Controlling the maximum zone-centre vibration frequency of MgZnSeS (R3m) with the share of Zn replaced by Cd

The task is to find the share of Zn replaced by Cd that gives MgZnSeS (R3m) a maximum zone-centre vibration frequency of 326.8 cm⁻¹ within 0.4 cm⁻¹. Each run is a PBE calculation in VASP 6.6.1. Runs are restricted to the following settings: 0, 33.3, 66.7 and 100 %.

A first calculation at 66.7 % returns 328.0 cm⁻¹. That is too high, and one run does not show which way to go, so the second run is at 0 %. It gives 337.8 cm⁻¹. The direction was wrong. A run on the other side, at 100 %, gives 326.9 cm⁻¹. That result is within the tolerance of the target, which ends the search.

For reference, this is the full list of runs, in the sequence they were carried out:

```
share replaced (%)  max. vibration at Γ (cm⁻¹)
66.7                                     328.0
0                                        337.8
100                                      326.9
```